The question: at which shear strain between [001] and [110] does the band gap of Cu3N (ReO3 type) reach 0.81 eV, within 0.01 eV? We answer it with HSE06 calculations in the unnamed code. The available settings are 0, +1.8, +3.6 and +5.4 %. No other values can be run.

We start at 0 %. The result is 0.97 eV. The first run used the setting at one end of the range, and its value came out too high. Only settings on one side remain, so +3.6 % is next. It gives 0.86 eV. From the last two runs, a linear estimate gives about +5.2 %. The closest setting we can use is +5.4 %. This gives 0.81 eV. The result lies within the tolerance, so the search is over.